The aim is to find the strain along [1-100] under uniaxial stress at which the volume per atom of Al2GaAs3 (P3m1) reaches 22.36 Å³, within 0.01 Å³. Calculations with GFN1-xTB in tblite are used to answer this. Runs can be performed at -1.6, -0.8, 0, +0.8 and +1.6 %, and at no settings in between.

Starting from 0 %, the first result is 22.44 Å³. At this point the result is too high. It is known that stretching a crystal usually gives it more volume. This points the search toward -0.8 %, where the value is 22.36 Å³. Since this falls within the tolerance, the search is finished.